At what biaxial strain in the (0001) plane does MgCdSn2O6 (R3) reach a band gap of 1.424 eV, within 0.020 eV? Calculations with PBE+D3 in CP2K 2026.2 can answer that, as follows. Before these calculations, the structures had been relaxed with a different method, PBE. Only the following settings can be run: 0, +1, +2 and +3 %.

Starting at 0 %, the calculation gives 1.538 eV.
The first run used a setting at one end of the range, and its value came out too high. That leaves only the settings on one side, so the next run uses +2 %. It gives 1.299 eV.
A linear estimate based on the last two runs suggests +1.0 %. The closest setting is +1 %, and the calculation there gives 1.424 eV.
That is within tolerance of the target, so the search stops here.